This section finds the biaxial strain in the (0001) plane giving Al2S3 (P6_1) a density of 2.301 g/cm³, within 0.005 g/cm³, using PBE calculations in the unnamed code. No runs are provided outside the set -1, 0, +1 and +2 %.

Run 1: 0 %, result 2.272 g/cm³.

-1 % is chosen next. The value so far is too low, and stretching a crystal usually lowers its density. The run with -1 % gives 2.303 g/cm³. This value meets the target within the tolerance, and the search is finished after two runs.